# A crystal with a set maximum zone-centre phonon frequency without LO shift among crystals of three elements

Goal: among 12 crystals of three elements, one with a maximum zone-centre phonon frequency without LO shift of 313.41 cm⁻¹, within 20.00 cm⁻¹. Candidates run one by one with PET-OMAD-S in UPET.

Each candidate already has a calculated mean nearest-neighbour distance, listed below.

```json
[
  {"candidate": "Ta5VC6", "structure": "P-3m1", "mean nearest-neighbour distance (Å)": 2.186},
  {"candidate": "ZrVN", "structure": "P4/nmm", "mean nearest-neighbour distance (Å)": 2.083},
  {"candidate": "NbVC", "structure": "P3m1", "mean nearest-neighbour distance (Å)": 2.078},
  {"candidate": "K10BrN3", "structure": "P-6m2", "mean nearest-neighbour distance (Å)": 2.868},
  {"candidate": "Zn2PdPt", "structure": "Pmmm", "mean nearest-neighbour distance (Å)": 2.639},
  {"candidate": "Ta3NbC4", "structure": "I4/mmm", "mean nearest-neighbour distance (Å)": 2.215},
  {"candidate": "ScGa2N3", "structure": "P3m1", "mean nearest-neighbour distance (Å)": 1.968},
  {"candidate": "SrCd2Sb2", "structure": "P-3m1", "mean nearest-neighbour distance (Å)": 2.955},
  {"candidate": "Mg3SbP", "structure": "Pmm2", "mean nearest-neighbour distance (Å)": 2.654},
  {"candidate": "Pb3SbP", "structure": "Pmm2", "mean nearest-neighbour distance (Å)": 2.909},
  {"candidate": "CsBiS2", "structure": "R-3m", "mean nearest-neighbour distance (Å)": 2.987},
  {"candidate": "Mg3ZnSe4", "structure": "P3m1", "mean nearest-neighbour distance (Å)": 2.518}
]
```

For crystals of three elements, earlier results link a larger mean nearest-neighbour distance mostly to a lower maximum zone-centre phonon frequency without LO shift, which guides the next choice. Start with SrCd2Sb2. Its maximum zone-centre phonon frequency without LO shift is 139.73 cm⁻¹. That is too low, so the next candidate has a smaller mean nearest-neighbour distance: Zn2PdPt, with 2.639 Å. It gives 204.73 cm⁻¹. By a straight line through the last two points, the target lies near 2.111 Å in mean nearest-neighbour distance. ZrVN (2.083 Å) is nearest and gives 516.09 cm⁻¹. The last two results, joined by a straight line, reach the target at a mean nearest-neighbour distance of approximately 2.445 Å. The next candidate is therefore Mg3ZnSe4 (2.518 Å), giving 314.64 cm⁻¹. This crystal lies within tolerance of the target, and the search is complete.